# Finding the biaxial strain in the (100) plane that gives NiPdSiGe (Pmn2_1) a desired in-plane stress

For NiPdSiGe (Pmn2_1), the biaxial strain in the (100) plane is sought at which its in-plane stress comes to −0.442 GPa, within 0.080 GPa, by means of revPBE calculations performed with the unnamed code. Calculations are available only at -1, -0.5, +0.5 and +1 %, so the answer can be given only in terms of these settings.

The first setting tried is −1 %, which gives −0.838 GPa.

It is established that more stretching needs more tensile stress. As the value found up to this point is too low, the search continued at +0.5 %, where the calculation gave 0.426 GPa.

A linear estimate from the two latest runs gives about −0.53 % for the target, and the nearest available setting, −0.5 %, produces −0.480 GPa.

With this value inside the tolerance, the search is complete, having taken three runs in total.